### Finding the biaxial strain in the (001) plane that gives Ba2ZrTiO6 (Fm-3m) a chosen in-plane stress

The aim is an in-plane stress of 5.958 GPa for Ba2ZrTiO6 (Fm-3m), within 0.700 GPa, and the setting to vary is the biaxial strain in the (001) plane. Each run is an r2SCAN calculation in the unnamed plane-wave code. The runs I have available cover -2, -1, +1 and +2 % and nothing in between.

My first calculation is at -1 %. It gives -3.710 GPa.

Since the value is too low and more stretching needs more tensile stress, I shift to +1 %. The result there is 3.338 GPa.

The linear estimate from the last two runs is about +1.7 %. The nearest setting I can use is +2 %, and there I obtain 6.330 GPa.

That meets the target 5.958 GPa within the tolerance, and I stop.